At which share of Te replaced by S does the maximum zone-centre vibration frequency of ZnTe (zinc blende) reach 329 cm⁻¹, within 7 cm⁻¹? Calculations with r2SCAN in the unnamed plane-wave code answer this. Runs could be performed at 0, 25, 50, 75 and 100 % and at no other settings.

The search begins at 25 %, which gives 255 cm⁻¹. This is too low, and one run does not show which way to go, so a second run is made at 75 %. It gives 291 cm⁻¹.

The last step went the right way but not far enough, so the next run is at 100 %, further on. It gives 327 cm⁻¹. That result is within the tolerance, and no further runs were needed.